### Searching among crystals of three elements for a chosen band gap

Which of 9 crystals of three elements reaches a band gap of 2.501 eV, within 0.200 eV? To answer this, I computed the band gap of one candidate at a time with PBE0@PBE in GPAW. I took the crystal structures from earlier relaxations performed with LDA.

The following table lists the mean atomic mass, already known for every candidate.

| candidate | mean atomic mass (u) |
|---|---|
| SnC3O8 (C2/m) | 24 |
| AlGa3Sb4 (Amm2) | 90 |
| LiNbO3 (C2/m) | 30 |
| Si3SnO8 (C2) | 28 |
| GaIn2N3 (P3m1) | 57 |
| Ge2TeS (Cm) | 76 |
| Li2TeO3 (Cc) | 32 |
| MgSiO3 (C2/m) | 20 |
| InHO2 (Pmn2_1) | 37 |

I chose candidates using a trend seen in earlier results for crystals of three elements: those with a higher mean atomic mass mostly have a smaller band gap. The first candidate was LiNbO3, for which I obtained a band gap of 6.141 eV. With the result too high, I selected Ge2TeS, which has a higher mean atomic mass of 76 u. It yielded 1.185 eV. A straight line through the last two results puts the target at a mean atomic mass of about 64 u. Of the remaining candidates, GaIn2N3 comes closest, at 57 u, and it gave 1.732 eV. With the result too low, I selected InHO2, which has a lower mean atomic mass of 37 u. It yielded 4.612 eV. The search did not yield a crystal with the target value of 2.501 eV. From the trend in my results and the rule I followed, the mean atomic mass of such a crystal should lie between 37 u and 57 u, but no candidate that I have not yet computed falls there. The closest was GaIn2N3, with 1.732 eV.